Which biaxial strain in the (001) plane gives CuS (P4_2/mmc) a volume per atom of 17.684 Å³, within 0.030 Å³? Runs with PBEsol in VASP 6.6.1 settle it. Calculations can be done at 0, +1, +2 and +3 % and at no other setting.

At 0 % the result is 17.474 Å³. The value so far is too low. Since stretching a crystal usually gives it more volume, the next setting is +2 %. It gives 17.905 Å³. A straight line through the two latest runs points to about +1.0 %. The run at +1 %, closest to it, gives 17.689 Å³. This meets the target of 17.684 Å³ within the tolerance, and the search ends after three runs.